## MgZnO2 (R3m): finding the thickness of a film with (11-20) faces that gives the wanted minimum direct gap

This entry records a search over thickness of a film with (11-20) faces for MgZnO2 (R3m). The target is a minimum direct gap of 3.744 eV, within 0.007 eV, and each run is an HSE06 calculation in VASP. The crystal structures were relaxed beforehand with r2SCAN, not with the method used here. The available runs cover 4.9, 6.5, 8.1 and 9.7 Å and nothing in between.

Starting at 9.7 Å, I obtain 3.621 eV.

My first run used a setting at one end of the available range, and the value came out too low. That left only the settings on one side. I ran 8.1 Å next, and it gave 3.659 eV.

Since the last step fell short, I continue to 4.9 Å and get 3.758 eV.

The target sits between the values at 4.9 Å and 8.1 Å. At 6.5 Å, in between, I get 3.740 eV.

That is close enough, so no further runs were needed.